**Pressure needed for a chosen band gap in CaSnB2O6 (R-3)**

We look for the pressure at which CaSnB2O6 (R-3) has a band gap of 5.996 eV. A deviation of up to 0.030 eV is accepted. Each run is an HSE06@PBE calculation with GPAW. All calculations start from structures relaxed with PBEsol. The list of possible settings is fixed: 0, 3, 6 and 12 GPa. Runs at other settings are not possible.

Starting point: 0 GPa. This gives 5.803 eV.

The opening run used one end of the settings. Its value is below what we want. Only the settings on one side can help now. With 3 GPa, the result is 5.991 eV.

That is close enough to 5.996 eV. We stop after two runs.